Searching crystals with the cubic perovskite structure for a target mean nearest-neighbour distance

We want a crystal with a mean nearest-neighbour distance of 2.176 Å, give or take 0.010 Å, from a set of 11 crystals with the cubic perovskite structure. Each candidate gets its own SCAN calculation in VASP.

The mean atomic mass of each candidate is known in advance and listed here.

| candidate | mean atomic mass (u) |
|---|---|
| SrZrO3 | 45.4 |
| SrSnO3 | 50.9 |
| PbSbO3 | 75.4 |
| CsCaBr3 | 82.5 |
| SrTiO3 | 36.7 |
| CaTiO3 | 27.2 |
| BaPbO3 | 78.5 |
| KNbO3 | 36.0 |
| CaSnO3 | 41.4 |
| BaMoO3 | 56.3 |
| CsHgF3 | 78.1 |

The choice is guided by earlier results for crystals with the cubic perovskite structure. There, crystals with a higher mean atomic mass mostly had a larger mean nearest-neighbour distance.

1. The search opens with CaTiO3, whose mean nearest-neighbour distance is 2.087 Å.
2. The result is too low. We move to KNbO3, whose mean atomic mass is higher at 36.0 u, and get 2.178 Å.

This crystal meets the target, and we stop.